Control of mean nearest-neighbour distance in Hf3Ge3N8 (P-6) by biaxial strain in the (0001) plane

We seek the biaxial strain in the (0001) plane for which the calculated mean nearest-neighbour distance of Hf3Ge3N8 (P-6) equals 1.9193 Å within 0.0010 Å. All runs use PBEsol in Quantum ESPRESSO 7.5. Calculations are available only at the following settings: -2, -1, 0, +1 and +2 %.

The first run, at +1 %, gives 1.9119 Å.

The value so far is too low. Since stretching a crystal usually moves its atoms apart, the next setting is +2 %, which gives 1.9196 Å. This is within the tolerance, so the search ends.